Here the search runs over crystals, not settings: 14 crystals of space group P4/mmm, each calculated in turn with PET-MAD-S 1.6 in UPET, until one has a longitudinal speed of sound of 5.353 km/s within 0.200 km/s.

Each candidate's volume per atom is known from earlier calculations and is shown below.

\begin{tabular}{lr}
\hline
candidate & volume per atom (Å³) \\
\hline
InAu2Pd & 17.519 \\
CdSnSeS & 23.732 \\
Ti3NbN4 & 9.874 \\
Pb2SeS & 28.161 \\
CuIr2W & 14.038 \\
TlPt5Pb & 18.525 \\
YGaN2 & 12.550 \\
TiNbCN & 10.503 \\
K2ClF & 26.080 \\
ThSc & 28.646 \\
CuAgCl2 & 19.113 \\
CsRbMg2F6 & 14.079 \\
Al2CoRu & 12.405 \\
ZnSnTeSe & 25.460 \\
\hline
\end{tabular}

We can use a trend from earlier results: in crystals of space group P4/mmm, a larger volume per atom usually comes with a lower longitudinal speed of sound.

We start with ZnSnTeSe. Its longitudinal speed of sound comes out as 3.795 km/s. Since the value is too low, the next candidate has a smaller volume per atom: CuAgCl2 with 19.113 Å³, giving 3.388 km/s. The result for CuAgCl2 moved away from the target, against the rule of thumb, so volume per atom is not all that counts. We continue the search. Since the value is too low, the next candidate has a smaller volume per atom: YGaN2 with 12.550 Å³, giving 7.398 km/s. The last two results give a linear estimate of about 15.897 Å³ for the volume per atom. Of the remaining crystals, InAu2Pd, at 17.519 Å³, is nearest, and it gives 3.162 km/s. Draw a straight line through the last two results: it reaches the target at a volume per atom of about 14.949 Å³. Among those left, CsRbMg2F6 with 14.079 Å³ is nearest. Its result is 5.451 km/s. This crystal meets the target within the tolerance, and the search ends after five runs.